**Which of the crystals that contain oxygen reaches the wanted elastic constant C11**

Task: among 11 crystals that contain oxygen, find one whose elastic constant C11 is 40 GPa, within 10 GPa. The elastic constant C11 comes from PBEsol calculations in Quantum ESPRESSO 7.5, done one at a time. For each candidate, the formation energy is already known from previous calculations. The table lists these values.

<table>
<tr><th>candidate</th><th>formation energy (eV/atom)</th></tr>
<tr><td>MgAg2C2O6 (R-3)</td><td>−1.350</td></tr>
<tr><td>Na2O (antifluorite)</td><td>−1.215</td></tr>
<tr><td>Ba2CuIO2 (R-3m)</td><td>−2.016</td></tr>
<tr><td>CaGe2PbO6 (Fm-3m)</td><td>−1.861</td></tr>
<tr><td>K2HgO2 (I4/mmm)</td><td>−1.126</td></tr>
<tr><td>AgWO3 (cubic perovskite)</td><td>−1.459</td></tr>
<tr><td>KClO3 (R3m)</td><td>−0.838</td></tr>
<tr><td>YCuO2 (R-3m)</td><td>−2.427</td></tr>
<tr><td>Ba2ScTaO6 (Fm-3m)</td><td>−3.299</td></tr>
<tr><td>Li2MgC2O6 (R-3)</td><td>−2.026</td></tr>
<tr><td>BaSiO3 (cubic perovskite)</td><td>−2.653</td></tr>
</table>

For crystals that contain oxygen, earlier results show that the elastic constant C11 is mostly lower where the formation energy is higher. This helps in choosing which candidate to try.

The first calculation, for Ba2ScTaO6, gives 306 GPa.

That is too high, so the next candidate has a higher formation energy: CaGe2PbO6, with −1.861 eV/atom. It gives 311 GPa.

Contrary to the rule of thumb, CaGe2PbO6 takes the value away from the target. So the formation energy does not settle everything. The search proceeds. Since the value is too high, KClO3 is chosen next for its higher formation energy, −0.838 eV/atom. It gives 41 GPa.

That matches the target of 40 GPa, so this is the crystal sought. The search stops here.